We want the share of N replaced by As at which Al2Ga3InN6 (Cm) has a mean nearest-neighbour distance of 2.50 Å, within 0.03 Å. The calculations for this are done with WC in SIESTA. For this question, the runs are limited to 0, 33.3, 66.7, 83.3 and 100 %. Other settings cannot be computed here.

For a start, we try 0 %, which gives 1.93 Å. Here is what we know so far: the first run used the end of the range, and its value is too low. The remaining settings all lie on one side of it. Trying 66.7 % next, we get 2.16 Å. Good direction, but not enough. We try 83.3 %, further on, which gives 2.32 Å. We moved in the right direction, but not far enough yet. The next run is at 100 %, and it gives 2.48 Å. This falls within the tolerance, so the search is finished.